**Share of Be replaced by Mg as a handle on the lattice parameter a of Be5CdTe6 (P31m)**

At which share of Be replaced by Mg does the lattice parameter a of Be5CdTe6 (P31m) come to 7.26 Å, within 0.04 Å? Calculations with r2SCAN in the unnamed code answer this. Keep in mind that calculations are possible at 0, 20, 60, 80 and 100 % only.

A first calculation at 80 % yields 7.76 Å. Next, to find out which way to move from a value that is too high, we run at 20 %: 7.25 Å. This result lies within the tolerance, and the search ends here.